I ask at which biaxial strain in the (001) plane the volume per atom of Na5LiS6 (Amm2) reaches 21.022 Å³, within 0.030 Å³, and answer this with r2SCAN calculations in the unnamed plane-wave code. I could only run calculations at -2.25, -1.5, -0.75 and 0 %, so the answer is restricted to these settings.

I begin at 0 %, where I find 21.476 Å³.

At this point my result was too high. It is known that stretching a crystal usually gives it more volume, so the next setting I chose was −0.75 %, and it yielded 21.250 Å³.

Following a straight line through the last two runs, the target should lie near −1.51 %. The nearest available setting, −1.5 %, gives 21.026 Å³.

This matches the target of 21.022 Å³ within the tolerance, so I stopped the search after three runs.

For completeness, I list every run in the sequence in which it was carried out.

```
strain (%)  volume per atom (Å³)
0                         21.476
−0.75                     21.250
−1.5                      21.026
```